Target ionisation energy in films with (100) faces

The question is which of 12 films with (100) faces has an ionisation energy of 5.86 eV, within 0.10 eV. The ionisation energy is calculated with TPSS in VASP, one candidate after the other. Before these calculations, all structures had been relaxed with PBEsol.

For each candidate, the band gap is known from earlier calculations. The table shows these values.

| candidate | crystal structure | film | band gap (eV) |
|---|---|---|---|
| HfO2(100) | – | 7 Å, O at the surface | 3.84 |
| Ga2InN3(100) | Cmc2_1 | 5.0 Å | 1.27 |
| HfTiO4(100) | Pmn2_1 | 7.8 Å | 4.05 |
| MgSiN2(100) | Pna2_1 | 13.2 Å | 2.40 |
| Sr2Li2TeC(100) | Pmn2_1 | 8.2 Å | 0.34 |
| Zr2SO3(100) | – | 10 Å, S at the surface | 1.53 |
| BaSrZr2O6(100) | I-42m | 11.6 Å | 3.65 |
| Al2GaAs3(100) | I-4m2 | 6.0 Å | 0.29 |
| ZrTiO4(100) | Pmma | 7.8 Å | 2.52 |
| SiGeO4(100) | P2_1 | 4.4 Å | 4.32 |
| ZnCd2SeS2(100) | I-4m2 | 6.1 Å | 1.76 |
| GaInO3(100) | C2/m | 12.7 Å | 2.00 |

Among films with (100) faces, a larger band gap mostly goes with a higher ionisation energy. Earlier results show this, and the search uses it. We start with Al2GaAs3(100). It gives 5.26 eV. The result is below the target. Next is Ga2InN3(100), whose band gap is larger, at 1.27 eV. It gives 5.89 eV. This crystal meets the target of 5.86 eV. The search ends here.